The question here is at which strain along [100] under uniaxial stress the transverse strain of CaSO4 (Cmcm) reaches -0.112 %, within 0.020 %. I answered it with r2SCAN calculations in VASP 6.6.1. I should say that runs are possible at -1.6, -0.8, +0.8 and +1.6 % and at nothing in between.

The first run, at -1.6 %, gave 0.209 %.

The value so far is too high. Since a crystal that is stretched in one direction usually shrinks across it, the next setting belongs on the side that corrects this, so I tried -0.8 %, which gives 0.097 %.

The linear estimate from the two latest runs is about +0.69 %. At +0.8 %, the nearest setting available, the result was -0.106 %.

That meets the target within the tolerance, so there was no need to go further. In all, the search used three runs.